Using PBEsol in GPAW 26.7.0, we look for a crystal with an ionisation energy of 5.07 eV, within 0.04 eV, among 10 films that contain gallium. The candidates are calculated one by one. For the geometry, we used structures that had already been relaxed with PBE. For each candidate, the band gap is known from earlier calculations, as shown in the table.

| candidate | crystal structure | film | band gap (eV) |
|---|---|---|---|
| Ga3SbAsP(100) | Imm2 | 8.2 Å | 0.67 |
| GaInSb2(11-20) | P3m1 | 6.8 Å | 0.55 |
| GaAuAsP(11-20) | R3m | 5.8 Å | 0.27 |
| Al2GaInP4(010) | Cm | 7.9 Å | 1.40 |
| Al10Ga5As9P6(100) | – | 10 Å, P at the surface | 0.79 |
| AlGaPN(11-20) | R3m | 3.5 Å | 2.39 |
| Ga3Sb2As(11-20) | P3m1 | 8.6 Å | 0.73 |
| AlGaAsN(11-20) | R3m | 5.4 Å | 0.25 |
| Sc2GaN3(10-10) | P-3m1 | 5.5 Å | 2.01 |
| GaAuTe2(11-20) | R3m | 4.5 Å | 1.52 |

For films that contain gallium, a larger band gap mostly goes with a higher ionisation energy, according to earlier results. This helps us decide which candidate to try.

We start with Al10Ga5As9P6(100). Its ionisation energy is 5.35 eV. We need a lower result, which points to a smaller band gap. GaAuAsP(11-20), with 0.27 eV, gives 5.08 eV. At 5.08 eV, the result for GaAuAsP(11-20) meets the target of 5.07 eV. In total, two runs were made.